# Identifying crystals that contain nickel with a target volume per atom

Which of 13 crystals that contain nickel has a volume per atom of 11.5 Å³, within 0.2 Å³? To answer this, the volume per atom is calculated candidate by candidate at the optB86b-vdW level using VASP 6.6.1. For each candidate, the mean atomic mass is available in advance and is shown below.

```
candidate          mean atomic mass (u)
LaNi5 (P6/mmm)                     72.1
ZnNi (P4/mmm)                      62.0
Al2Ni3Cu (P4/mmm)                  48.9
NiSi (P2_13)                       43.4
CoNiPdPt (Pmmm)                   104.8
NiRu2 (P4/nmm)                     86.9
LaNi3Cu2 (P6/mmm)                  73.7
In2Ni3Pd (P-6m2)                   85.4
GaNi5As (P4/mmm)                   62.6
NiPdPtRu (Pmmm)                   115.3
NiPdSn2 (P-3m1)                   100.6
LaNi2Cu3 (Cmmm)                    74.5
NiS (R3m)                          45.4
```

In the case of crystals that contain nickel, earlier work shows that a higher mean atomic mass is largely associated with a larger volume per atom, and the search is steered accordingly.

The initial calculation, for LaNi5, returns a volume per atom of 14.0 Å³.

The result is above the target, so NiSi, with a lower mean atomic mass of 43.4 u, is calculated next and gives 11.4 Å³.

This crystal thus satisfies the target, and the search ends after two runs in total.